Among 15 crystals of three elements, one is sought whose band gap equals 1.46 eV to within 0.06 eV. Candidates are calculated one by one with LDA+SOC in GPAW. The crystal structures were relaxed beforehand with PBEsol. The mean atomic mass of each candidate is already known and is listed below.

```
candidate	mean atomic mass (u)
Hf2NiRu (P4/mmm)	129
Cd3Te2S (P3m1)	104
AlInAs2 (P-4m2)	73
Zn3Te2S (P3m1)	81
Ga3As2P (Imm2)	65
Ga3As2P (Pmm2)	65
RbAu3Se2 (P-3m1)	139
ZnSiP2 (I-42d)	39
Al2GaP3 (P3m1)	36
Ag3Au3Sn2 (Pm)	144
ZrHfSe4 (I-4m2)	98
RuWSi (half-Heusler)	104
ZrTiS4 (I-4)	45
TaIrSi2 (Pmc2_1)	107
GaInTe5 (I-4)	118
```

Earlier results for crystals of three elements show that those with a higher mean atomic mass mostly have a smaller band gap. This guides the choice.

The calculation for GaInTe5, the first candidate, yields 0.67 eV. A value below the target calls for a lower mean atomic mass. The choice is Ga3As2P (Imm2), whose mean atomic mass is 65 u, and its result is 0.68 eV. Since the value is too low, the search moves to a lower mean atomic mass. Al2GaP3, with 36 u, gives 1.41 eV. The search is complete. This crystal is the one that was looked for.